The search covers 11 crystals that contain boron. The target is a maximum zone-centre phonon frequency without LO shift of 1284 cm⁻¹ with a tolerance of 10 cm⁻¹, and each candidate is calculated singly with PBEsol in GPAW 26.7.0.

The candidates and their known mean atomic masses are listed below.

| candidate | mean atomic mass (u) |
|---|---|
| HfB2 (P6/mmm) | 66.7 |
| AlBP2 (R3m) | 24.9 |
| Al2BSbAs2 (I-4m2) | 56.1 |
| CaB6 (Pm-3m) | 15.0 |
| Al2BAs3 (P3m1) | 48.3 |
| AlBP2 (P-4m2) | 24.9 |
| RhB (NiAs type) | 56.9 |
| ZrB2 (P6/mmm) | 37.6 |
| BSbO4 (I-4) | 32.8 |
| VGe2B (P3m1) | 51.8 |
| V2B (CdI2 type) | 37.6 |

Earlier work on crystals that contain boron links the mean atomic mass to the maximum zone-centre phonon frequency without LO shift inversely. Where the mean atomic mass is higher, the maximum zone-centre phonon frequency without LO shift mostly falls. This guides the selection.

1. For the first candidate, BSbO4, the maximum zone-centre phonon frequency without LO shift is 910 cm⁻¹.
2. The target lies above this value. The next crystal should have a lower mean atomic mass, and CaB6, at 15.0 u, is chosen. Its result is 1289 cm⁻¹.

At 1289 cm⁻¹, the value for CaB6 is close enough to 1284 cm⁻¹. The search is complete after two runs.